Target: a mean nearest-neighbour distance of 2.087 Å for LaAlO3 (cubic perovskite), within 0.003 Å. Parameter: biaxial strain in the (111) plane. Method: PBE in Quantum ESPRESSO 7.5. Only the settings 0, +1.5, +3 and +4.5 % can be run.

The search starts at 0 %, with a result of 2.067 Å.
The last value is too low. Because stretching a crystal usually moves its atoms apart, the search moves to +3 %. The result there is 2.092 Å.
Since the results at 0 % and +3 % bracket the target, +1.5 % is tried next and yields 2.079 Å.
No setting satisfies the tolerance. The neighbouring settings +1.5 % and +3 % bracket the target of 2.087 Å, and of these +3 % comes closest, with 2.092 Å. Interpolating linearly between them places 2.087 Å at about +2.4 %.